# Selecting from crystals of space group Pm that contain oxygen by longitudinal speed of sound

The question is which of 12 crystals of space group Pm that contain oxygen has a longitudinal speed of sound of 5.302 km/s within 0.100 km/s. To answer it, we calculate the longitudinal speed of sound with MACE-MPA-0 in MACE, taking the candidates one by one.

For each candidate the mean atomic mass is already known, as the following table shows.

```
candidate     mean atomic mass (u)
TiInH2O4                      28.6
La2LuScO6                     59.4
TiSi2SnO8                     29.2
GdYH2O4                       39.0
HfSi2SnO8                     40.1
MgZnGa2In2O8                  41.9
ZrSi2SnO8                     32.8
AlGaIn2O6                     42.2
MgZn2HgO4                     52.5
K2Y2SO3                       42.0
Zn2CdCoO4                     45.8
MgZnCd2S3O                    53.3
```

Earlier results for crystals of space group Pm that contain oxygen show that those with a higher mean atomic mass mostly have a lower longitudinal speed of sound, and this guides our choice among the candidates.

The search opens with MgZnCd2S3O, whose calculated longitudinal speed of sound is 4.183 km/s.

As the last result is too low, we pick AlGaIn2O6, whose mean atomic mass of 42.2 u is lower, and find 6.647 km/s.

A linear estimate from the last two results places the target near a mean atomic mass of 48.3 u. Among those left, Zn2CdCoO4 comes closest with 45.8 u, and the calculation gives 5.238 km/s.

With this result inside the tolerance, we have found the crystal we were looking for.